Problem: at which biaxial strain in the (110) plane does the density of Ce2SiSnO8 (I-4m2) reach 5.41 g/cm³, within 0.01 g/cm³? We answer this with calculations using PBE in VASP 6.6.1. The calculations are limited to the settings -2, -1, 0, +1 and +2 %.

We begin at 0 %. The result is 5.37 g/cm³.

Physics helps here: stretching a crystal usually lowers its density. The current value is too low. So we move to -2 %. Its result is 5.45 g/cm³.

From the last two points, a straight line predicts the target at roughly -1.0 %. We choose -1 %, which is closest. The result is 5.41 g/cm³.

The result agrees with the target 5.41 g/cm³ within the tolerance. We stop after three runs.